The band gap of crystals that contain indium and the choice of one crystal to match a target

The exercise asked which of 12 crystals that contain indium had a band gap of 0.355 eV, within 0.060 eV. The band gap was calculated with SCAN in VASP, one candidate at a time. Before these calculations, the crystal structures had been relaxed with PBEsol.

The known mean atomic mass of each candidate is given below.

| candidate | structure | mean atomic mass (u) |
|---|---|---|
| GaInSbAs | Pmm2 | 95 |
| InAgSn | Imm2 | 114 |
| ScInN2 | R3m | 47 |
| AlGaIn2As4 | Pmm2 | 78 |
| AlGaIn2S6 | P-6m2 | 52 |
| In6PN5 | Cm | 66 |
| InBi | P4/mmm | 162 |
| GaInBi2O6 | P-6m2 | 70 |
| Y3InN4 | I4/mmm | 55 |
| LaIn3 | Cu3Au type | 121 |
| AlInSbAs | Pmm2 | 85 |
| Al2GaIn2P5 | Cm | 51 |

The choice was guided by earlier results for crystals that contain indium: among them, a higher mean atomic mass mostly came with a smaller band gap.

We began with InAgSn and obtained 0.000 eV.

The last value fell short of the target, so GaInSbAs, with its lower mean atomic mass of 95 u, was calculated next, giving 0.000 eV.

Since the value was below the target, the search moved to a lower mean atomic mass with AlGaIn2As4, at 78 u, which gave 0.582 eV.

Treating the last two results as lying on a straight line suggested a mean atomic mass of about 85 u, so AlInSbAs, with 85 u, was calculated next, yielding 0.390 eV.

The value was close enough to 0.355 eV, and the search stopped with this crystal.